## Finding a given maximum zone-centre phonon frequency without LO shift among crystals of two elements

Candidates: 9 crystals of two elements. Target maximum zone-centre phonon frequency without LO shift 93.87 cm⁻¹ ± 20.00 cm⁻¹. One calculation per candidate, PBE, the unnamed code.

Earlier calculations give the following mean nearest-neighbour distance for the candidates.

| candidate | structure | mean nearest-neighbour distance (Å) |
|---|---|---|
| SiGe | R-3m | 2.4159 |
| MgF2 | P4_2/mnm | 2.0171 |
| PdPt | P4/mmm | 2.7924 |
| YHg | CsCl type | 3.2289 |
| Co2Si | antifluorite | 2.2831 |
| Gd2O3 | R-3c | 2.2870 |
| Mg3In | Cu3Au type | 3.1854 |
| PdTe2 | Pa-3 | 2.7664 |
| TiO2 | P3_121 | 1.8195 |

The choice of candidates relies on earlier results for crystals of two elements, in which a larger mean nearest-neighbour distance has mostly come with a lower maximum zone-centre phonon frequency without LO shift. Began with PdTe2, which gives 149.04 cm⁻¹. Too high, so the search moves to a larger mean nearest-neighbour distance. PdPt, with 2.7924 Å, gives 200.18 cm⁻¹. PdPt moved the result away from the target, against the rule of thumb. Mean nearest-neighbour distance does not decide alone. Search continues. With the result too high, the search moved to a larger mean nearest-neighbour distance: Mg3In (3.1854 Å), which gave 229.60 cm⁻¹. Against the heuristic: Mg3In is further from the target. Mean nearest-neighbour distance is not all that counts. Continuing. Since the result is too high, the next candidate has a larger mean nearest-neighbour distance. YHg, with 3.2289 Å, gives 92.90 cm⁻¹. That meets the target of 93.87 cm⁻¹, so this crystal is the one looked for. Stopped after four runs.